Finding the biaxial strain in the (110) plane at which Ti (fcc) reaches a given strain normal to the plane

Our task is to locate the biaxial strain in the (110) plane that brings the strain normal to the plane of Ti (fcc) to −2.619 %, within 0.300 %, by means of optB88-vdW calculations in SIESTA 5.4.2. The admissible settings for a run are -3, -1.5, +1.5 and +3 %. No other values can be treated.

Starting at −1.5 %, we obtain 1.621 %. As the value found so far is too high and a crystal that is stretched in a plane usually gets thinner across it, the search continues with +1.5 %. The result at this setting is −1.309 %. A linear estimate from the last two results places the target near +2.8 %. We therefore run at +3 %, the nearest setting available, and obtain −2.656 %. The result therefore meets the target within the tolerance. In total, three runs were needed.